Searching crystals that contain hydrogen for a chosen density

This search runs through 11 crystals that contain hydrogen, one r2SCAN calculation in the unnamed plane-wave code at a time, until a density of 3.505 g/cm³, within 0.400 g/cm³, turns up.

We already know the mean atomic mass for all candidates. Here are the values.

| candidate | structure | mean atomic mass (u) |
|---|---|---|
| ZrReH | P4/nmm | 93 |
| H6C2SO2 | Cmcm | 9 |
| TiCo3H | Pm-3m | 45 |
| HfH3 | P6_3/mmc | 45 |
| Cs2PtH6 | Fm-3m | 52 |
| H7N2F | Pca2_1 | 5 |
| FePtH | P4/mmm | 84 |
| TiH | P1 | 24 |
| Ti3H2 | P-3m1 | 29 |
| SnH2 | cubic Laves | 40 |
| TiH3 | I4/mmm | 13 |

The search draws on a trend in earlier results for crystals that contain hydrogen. Those with a higher mean atomic mass mostly show a higher density.

HfH3 goes first, with a density of 9.705 g/cm³.

Too high. We turn to H7N2F, whose mean atomic mass is lower at 5 u, and obtain 1.076 g/cm³.

The last two results, joined by a straight line, suggest a mean atomic mass of about 16 u. Among those left, TiH3 (13 u) fits best. Its result is 3.683 g/cm³.

This is the crystal the search is after, found after three runs.